At which biaxial strain in the (0001) plane does the band gap of MgZn2S3 (P3m1) come to 4.384 eV, within 0.020 eV? I answered this with calculations using PBE0 in VASP. Before these calculations, I relaxed all structures with LDA. Only 0, +1, +2 and +3 % can be used as settings.

I started at 0 %, which gives 4.454 eV. First run: an extreme setting, and the value is too high. There is nothing further out in that direction, so the search moves the other way. +2 % gives 4.254 eV. A straight line through the last two runs reaches the target at about +0.7 %. The nearest available setting is +1 %, which gives 4.395 eV. The run at +1 % gives 4.395 eV, which meets the target of 4.384 eV.